The aim is to find the share of F replaced by Cl that brings the refractive index of LiF (rock salt) to 1.55, within 0.02. Each run is a PBEsol calculation in VASP. For reference, the available settings are 0, 25, 50, 75 and 100 %, and no others.

Starting at 50 %, the calculation gives 1.62. The value is above the target, and a single run cannot tell the direction, so we try 75 % next. The result is 1.69. The last two points define a straight line that meets the target at about 25 %. At 25 %, the closest available setting, the value is 1.54. This falls within the tolerance, so the search is complete.

The following table gathers these runs in the sequence in which they were performed.

\begin{tabular}{lr}
\hline
share replaced (\%) & long-wavelength refractive index \\
\hline
50 & 1.62 \\
75 & 1.69 \\
25 & 1.54 \\
\hline
\end{tabular}